This part of the data set looks for a crystal among 9 crystals of space group I4mm whose volume per atom is 21.0 Å³, to within 0.6 Å³. Candidates are calculated one after the other with r2SCAN in the unnamed code. The table below gives the mean atomic mass of each candidate, which was already known before the search began.

| candidate | mean atomic mass (u) |
|---|---|
| Al6CuRuMo | 46.94 |
| Zr4Ti4CdAg3 | 82.70 |
| YSc7In4N12 | 42.96 |
| BaSr2CaSb2O | 87.45 |
| WGeO5 | 48.07 |
| LaAl3Ag | 65.55 |
| Sr2Ca2BiSbO | 86.02 |
| WSiGe | 94.85 |
| BaGa3Pt | 108.32 |

For crystals of space group I4mm, earlier results show that the mean atomic mass and the volume per atom mostly rise together, with a higher mean atomic mass usually meaning a larger volume per atom. This pattern guided which candidates were tried. The first candidate is WGeO5, which gives 16.0 Å³. Being below the target, this calls for a higher mean atomic mass. The next candidate is therefore LaAl3Ag, whose mean atomic mass of 65.55 u leads to 21.1 Å³. This crystal is the one that was looked for, and the search stopped here.